For Ti2ZnSn (Pmmm), the aim is to find the pressure at which the change in volume per atom comes to −4.373 % within 0.200 %. Calculations with PBEsol, carried out in the unnamed plane-wave code, settle the matter. The calculations, however, can be carried out only at the settings 1.5, 3, 4.5 and 6 GPa, and the answer must therefore be sought among these values.

The first run, at 4.5 GPa, gives −3.470 %. This is too high, and since a single run does not show which way to go, a second run is made at 1.5 GPa. It gives −1.230 %.

A linear estimate from the last two results places the target at about 5.7 GPa, so the next run is made at 6 GPa, the closest setting available, and gives −4.497 %. With this value inside the tolerance, the search comes to an end.